The aim is to find the biaxial strain in the (001) plane that brings the density of CaCuO2 (P4/mmm) to 4.881 g/cm³, within 0.010 g/cm³. This is done by a sequence of calculations with LDA in VASP 6.6.1. The settings open to calculation are restricted to 0, +1.2, +2.4 and +3.6 %.

At 0 %, the first run yields 5.078 g/cm³.

Because the current result is too high and stretching a crystal usually lowers its density, the search proceeds to +2.4 %. The value found there is 4.886 g/cm³.

Since this falls within the tolerance, the search is complete, two runs having been made.